It is to be found which of 11 crystals of three elements reaches an effective hole mass of 1.633 mₑ to within 0.060 mₑ. For this, PBEsol calculations in CP2K 2026.2 are run on one candidate at a time. All calculations were performed on structures previously relaxed with PBE. Earlier calculations provide the band gap of every candidate, as shown below.

```
candidate  structure  band gap (eV)
ZnTeO4          P2/c          0.413
Al2AsP            C2          1.374
LaLuO3          Pnma          4.382
B3P2N         Cmc2_1          1.606
MgZn4S5        I-4m2          1.975
GaInP2        Pmc2_1          0.689
YTaO4          I-4m2          2.459
LaScO3          P3m1          3.429
PbZrO3        I4/mcm          2.019
HfTiS4            Pc          0.307
LuNbO4          P2/c          3.280
```

The selection is guided by a trend seen in earlier results for crystals of three elements: where the band gap is larger, the effective hole mass is mostly larger as well.

A first calculation was made for HfTiS4, giving 0.508 mₑ. The value is too low. The search moves to a larger band gap. For PbZrO3, with 2.019 eV, the result is 0.728 mₑ. Since the result was too low, LaScO3 was chosen next for its larger band gap of 3.429 eV. A value of 1.759 mₑ was obtained. A straight line through the last two results puts the target at a band gap of about 3.257 eV. Of the remaining candidates, LuNbO4 comes nearest (3.280 eV), and it gave 1.666 mₑ. For LuNbO4, a value of 1.666 mₑ was found, which meets the target of 1.633 mₑ. The search took four runs.